Among 13 crystals of space group P3m1, the aim is one with a longitudinal speed of sound of 6.02 km/s, give or take 0.20 km/s. The longitudinal speed of sound is calculated with MACE-MPA-0 in MACE 0.3.16 for one candidate after another. For every candidate, the mean atomic mass is known in advance, as follows.

```
candidate       mean atomic mass (u)
MgZn8CdO10                        41
Ni3PtRu3Ge4                       88
TaNbC2                            74
NbMo3C2N2                         54
Ca2CdHgS4                         65
ZnCd2Te3                         112
Al8Bi3Sb3P2                       79
Mg8Hg4TeSe4S7                     69
BeCdSeS                           58
Mg4GeSnO8                         30
V3Al2MoN2                         41
Co4PtRu2Si2Ge2                    76
Cd6TeSe4S                         96
```

Among crystals of space group P3m1, a higher mean atomic mass has mostly gone together with a lower longitudinal speed of sound in earlier results, and that pattern guides the search.

1. The search starts with Ca2CdHgS4, which gives 3.67 km/s.
2. Since the value is below the target, Mg4GeSnO8 follows, its mean atomic mass of 30 u being lower. It returns 6.11 km/s.

That matches the target of 6.02 km/s, so this crystal is the one sought.